This section shows how the biaxial strain in its plane needed for a minimum direct gap of 1.98 eV in GaTe (single layer) can be found by calculation. We accept a deviation of 0.03 eV and use HSE06@PBE in GPAW. Before these calculations were made, the structures were relaxed with PBE. The available settings are limited to -0.75, 0, +0.75 and +1.5 %, and the answer must be sought among these.

Our starting point is 0 %, which gives 2.34 eV.

We are above the target, and from one result we cannot yet tell the direction. We therefore calculate at +1.5 % as well, with the result 2.00 eV. This lies within the tolerance, and we stop the search at this point.